Targeting a prescribed lattice parameter b of YSc3InN5 (Imm2) via the pressure

At which pressure does YSc3InN5 (Imm2) attain a lattice parameter b of 4.512 Å (tolerance 0.005 Å)? This is addressed with PBEsol calculations performed in Quantum ESPRESSO. Calculations are available only at the following settings: 0, 5, 10 and 15 GPa.

At 0 GPa, the initial calculation yields 4.617 Å. The result so far is too high. Given that pressure usually shortens the lattice parameters, 10 GPa is chosen next and yields 4.544 Å. The linear estimate is 14.4 GPa. The nearest setting, 15 GPa, is calculated next and gives 4.512 Å. This agrees with the target within the tolerance. The search ends after three runs.